We ask at which pressure the mean nearest-neighbour distance of FePd (CsCl type) reaches 2.560 Å, within 0.001 Å, and answer with EAM calculations in LAMMPS. Here the calculation accepts only a few settings, namely 0, 1.5, 3 and 4.5 GPa.

At 0 GPa, our first run yields 2.575 Å.

So far the result is too high. We know that pressure usually brings the atoms closer together. This points us to 1.5 GPa, and the run there gives 2.568 Å.

The last two runs, joined by a straight line, put the target at about 3.2 GPa. We take 3 GPa as the nearest setting and find 2.561 Å.

After three runs, 3 GPa gives 2.561 Å, which meets the target.